Tuning the density of Co3MoSi3Ge (R3) by pressure

The aim is to find the pressure at which Co3MoSi3Ge (R3) has a density of 7.39 g/cm³, within 0.01 g/cm³. Method: PET-OMat-S in UPET 0.3.1. The search is limited to 0, 2, 4 and 6 GPa, as runs at other settings are not possible.

Starting at 4 GPa gives 7.31 g/cm³. So far the result is too low. Because pressure raises the density, the search moves to 6 GPa, which gives 7.39 g/cm³. Close enough to the target. Search finished after two runs.